Among 15 crystals that contain gallium, a crystal with a band gap of 0.279 eV within 0.060 eV is sought. The band gap is calculated for one candidate at a time, with LDA in SIESTA 5.4.2. The mean nearest-neighbour distance of each candidate is known from earlier calculations and is listed below.

```
candidate   structure  mean nearest-neighbour distance (Å)
AlGaSbP          P3m1                                2.432
Al2Ga2As3P         Pm                                2.401
Al3GaIn2N6         Cm                                1.928
GaS              R-3m                                2.330
LiGa2Pd       Heusler                                2.612
Ga4AsP3         P-43m                                2.365
SrTiGaIr        F-43m                                2.811
GaAlAs2         I-42d                                2.443
GaSbTeSe2         R3m                                2.763
Ga2TeSe          P3m1                                2.490
Al2GaP3          P3m1                                2.354
ScGaN2          P-3m1                                2.154
GaS         rock salt                                2.587
GaGe2BiTe5       P3m1                                2.919
Ga2Au2TeS3         C2                                2.357
```

A trend is known from earlier results for crystals that contain gallium: a larger mean nearest-neighbour distance mostly goes with a smaller band gap. It is applied here to guide the choice.

For LiGa2Pd, the first candidate, a band gap of 0.000 eV is obtained. As the last value lies below the target, Ga2TeSe, with a smaller mean nearest-neighbour distance of 2.490 Å, follows. It yields 0.233 eV. The crystal sought is thereby found, and no further candidates are examined.